At which thickness of a film with (11-20) faces does the surface energy of W2CO (P3m1) reach 0.68 J/m², within 0.06 J/m²? Calculations with PET-OMAD-S in UPET answer this. Calculations are available only at the following settings: 4.4, 5.9, 7.3 and 8.8 Å.

At 4.4 Å, the first calculation gives 1.79 J/m².

Since the first run already sat at one end of the range of settings and its value was too high, the remaining candidates all lie on one side of it. Of these, 7.3 Å comes next, and it gives 0.94 J/m².

The direction was right, but the step was too small. A run further on, at 8.8 Å, gives 0.67 J/m².

The search therefore ends after three runs, since the result is within the tolerance.